Target: a band gap of 4.503 eV ± 0.020 eV for Al3BN4 (P-43m). Parameter varied: biaxial strain in the (001) plane. Method: HSE06@PBE, GPAW. Geometries were taken from a prior relaxation with PBEsol. Only the settings 0, +1.2, +2.4 and +3.6 % are available for the calculations.

First setting: 0 %. Result: 4.669 eV.

The first run used an end setting of the range and its result was too high, so only settings on one side remain. The next is +1.2 %, which gives 4.509 eV.

With this result inside the tolerance, the search is concluded.